## Searching crystals of two elements for a wanted value of band gap

Using r2SCAN+D3(BJ) in the unnamed plane-wave code, we calculated the band gap of one candidate at a time, looking among 8 crystals of two elements for a value of 0.9 eV within 0.2 eV.

Each candidate's mean nearest-neighbour distance had been calculated earlier. The values were as follows.

\begin{tabular}{lrr}
\hline
candidate & structure & mean nearest-neighbour distance (Å) \\
\hline
MoP & WC type & 2.442 \\
Ta2O5 & Pmmn & 1.902 \\
AlSe & P6\_3mc & 2.443 \\
CF4 & C2/c & 1.324 \\
InSe & P6\_3mc & 2.643 \\
GaSe & P6\_3mc & 2.443 \\
ZnS & wurtzite & 2.322 \\
AlN & wurtzite & 1.882 \\
\hline
\end{tabular}

Among crystals of two elements, earlier results showed that the band gap was mostly smaller where the mean nearest-neighbour distance was larger. The search followed this trend. We began with CF4 and obtained 10.5 eV. Since the last result was too high, a candidate with a larger mean nearest-neighbour distance was taken. For AlSe (2.443 Å), 1.5 eV was obtained. Being too high, the result led to the choice of InSe, a crystal with a larger mean nearest-neighbour distance of 2.643 Å, which yielded 0.8 eV. This crystal fell within the tolerance, so the search was complete after three runs.